**Biaxial strain in its plane as a control on the ionisation energy of HfSn2Se5S (single layer)**

To determine the biaxial strain in its plane that gives HfSn2Se5S (single layer) an ionisation energy of 5.961 eV (within 0.010 eV), I performed calculations with LDA in GPAW with local orbitals. Before these calculations, I relaxed the structures with a different method, PBEsol. The available data are limited to the settings -1.5, -0.75, 0, +0.75 and +1.5 %.

I started the search at +0.75 %, where the value comes out as 6.013 eV. That is too high, but from one point alone I cannot tell which direction lowers it. I therefore tried 0 % and obtained 5.955 eV. This lies within the tolerance of the target, so I end the search here, after two runs.